A wanted density for CdPb3Se3S (R3m) by adjusting the biaxial strain in the (0001) plane

The question is which biaxial strain in the (0001) plane gives CdPb3Se3S (R3m) a density of 8.04 g/cm³, with a tolerance of 0.01 g/cm³. PBEsol calculations in VASP settle it. Only the settings -2, -1, 0, +1 and +2 % are available for calculation, and no values in between can be run.

First, 0 %: the run gives 7.97 g/cm³. It is known that stretching a crystal usually lowers its density. Because the current value is too low, the next run used -2 % and obtained 8.12 g/cm³.

A linear estimate puts the target at roughly -0.9 %, so the next run is at -1 %, the closest setting. It gives 8.04 g/cm³. Since the result is within the tolerance, the search ends.

The table below lists every run described above, in the order in which they were made.

| strain (%) | density (g/cm³) |
|---|---|
| 0 | 7.97 |
| -2 | 8.12 |
| -1 | 8.04 |